For Al3Co2CuW2 (Pmmm), the pressure is sought that gives a lattice parameter c of 7.3386 Å to within 0.0070 Å. Each setting is evaluated with PBE in VASP. Because the runs were restricted to 0, 4, 8 and 12 GPa, intermediate settings are not considered here.

Starting at 12 GPa, the calculation returns 7.2409 Å. Given that pressure usually shortens the lattice parameters, and that the present value is too low, the setting 4 GPa follows. Its result is 7.3359 Å. That value is acceptable, and the search is complete.